A worked example: setting the lattice parameter c of MoSeS (P-6m2) through the pressure

In this example we ask at which pressure the lattice parameter c of MoSeS (P-6m2) reaches 12.02 Å, within 0.02 Å. We answer the question with calculations using PBE+D3(BJ) in GPAW. Only the settings 0, 1, 2 and 3 GPa are available for the calculations.

Our starting point is 0 GPa, which gives 12.39 Å. The current value is too high. From physics we expect the following: pressure usually shortens the lattice parameters. Following this, we continue with 2 GPa and obtain 12.12 Å. Assuming a straight line through the two most recent points, we expect the target at about 2.7 GPa. The run at 3 GPa, the nearest available setting, gives 12.02 Å. This is within the tolerance of the target, so the search ends here after three runs.